To find which of 15 crystals that contain tin reaches an effective electron mass of 0.89 mₑ within 0.03 mₑ, the candidates are calculated one by one with r2SCAN in VASP 6.6.1.

Listed in the following table is the minimum direct gap of each candidate, as obtained in earlier calculations.

| candidate | structure | minimum direct gap (eV) |
|---|---|---|
| HfTiSn2S8 | C2/m | 0.5 |
| Zn2Sn2SbAsP2 | P1 | 0.5 |
| SnS | Cmcm | 1.1 |
| MgSn2Pb3Te6 | C2/m | 0.8 |
| SiGeSn2O8 | R3m | 3.2 |
| Ti2SiSnO8 | Pmmm | 1.7 |
| SnSiO4 | P-6m2 | 3.6 |
| SnO2 | P6_3/mmc | 2.4 |
| Rb2SnAs2 | Ibam | 1.4 |
| Hf3SnO8 | P-4m2 | 3.3 |
| SnCO4 | P321 | 1.5 |
| ZnCdSnO4 | Pmma | 1.2 |
| Cu2WSnO6 | R-3 | 0.8 |
| Ti2SiSnO8 | Imm2 | 2.1 |
| SrSn2PbO6 | P4/mmm | 3.1 |

Among crystals that contain tin, a larger minimum direct gap has mostly gone with a larger effective electron mass in earlier results, and the choice of candidates follows this. Starting with Ti2SiSnO8 (Imm2), the calculation gives 1.67 mₑ. With the value too high, HfTiSn2S8 follows, having a smaller minimum direct gap of 0.5 eV. It gives 0.26 mₑ. The last two results, joined by a straight line, point to a minimum direct gap of about 1.2 eV. With 1.2 eV, ZnCdSnO4 comes closest of the remaining candidates. Its result is 0.20 mₑ. With ZnCdSnO4, the result departs from the target rather than approaching it, so minimum direct gap does not account for everything. The search proceeds. To bring the value up, the next candidate is Ti2SiSnO8 (Pmmm), whose minimum direct gap is larger at 1.7 eV. The result is 0.89 mₑ. With this result inside the tolerance, the search among crystals ends after four runs.